Screening of crystals that contain lithium for a target transverse speed of sound

Calculations with PET-OMAD-S in UPET are used to find, among 8 crystals that contain lithium, one with a transverse speed of sound of 2.6 km/s within 0.1 km/s. Each calculation treats a single candidate. Known values of the mean atomic mass for the candidates are as follows.

| candidate | structure | mean atomic mass (u) |
|---|---|---|
| LiBS2 | I-42d | 20.5 |
| Li2CuGe | F-43m | 37.5 |
| NaLi5Sb2 | P3m1 | 37.7 |
| LiAlAu2 | Heusler | 107.0 |
| LiTl | CsCl type | 105.7 |
| LiF | rock salt | 13.0 |
| NaLiSiH6 | F-43m | 7.1 |
| LiIn2Pt | Heusler | 107.9 |

Within crystals that contain lithium, those with a higher mean atomic mass have in earlier results mostly shown a lower transverse speed of sound. The next candidate is chosen with this in mind.

The first calculation, for Li2CuGe, yields a transverse speed of sound of 2.9 km/s. The result exceeds the target. The next candidate is therefore NaLi5Sb2, whose mean atomic mass is higher at 37.7 u. Its result is 2.6 km/s. Since this crystal matches the target of 2.6 km/s, the search concludes with it.